## Selecting among crystals that contain magnesium by effective electron mass

Here the aim is to find, among 11 crystals that contain magnesium, one with an effective electron mass of 0.84 mₑ, within 0.01 mₑ. The calculations use SCAN in GPAW 26.7.0 and cover one candidate at a time. The structures used here come from an earlier relaxation with r2SCAN. Below, the minimum direct gap of each candidate is given. All values stem from earlier calculations.

| candidate | minimum direct gap (eV) |
|---|---|
| MgGeO2 (R-3m) | 1.860 |
| CaMg2CdO4 (Cm) | 2.360 |
| Mg2AlCuTe4 (I-42m) | 1.835 |
| Mg2AlCuSe4 (I-42m) | 1.911 |
| MgZrN2 (P3m1) | 3.417 |
| CaMg2CdSe4 (Cm) | 2.447 |
| CaMg2CdS4 (Cm) | 3.045 |
| CaMg2CdTe4 (Cm) | 2.158 |
| Mg2AlCuS4 (I-42m) | 2.589 |
| MgCdSe2 (P3m1) | 1.712 |
| MgGeN2 (R-3m) | 3.421 |

Earlier results for crystals that contain magnesium show that those with a larger minimum direct gap mostly have a larger effective electron mass. This guides the choice.

First, MgCdSe2 is calculated. The result is 0.16 mₑ.

This is too low. So the next candidate should have a larger minimum direct gap. It is MgZrN2, with a minimum direct gap of 3.417 eV. It gives 0.84 mₑ.

This crystal is the one sought. The search took two runs.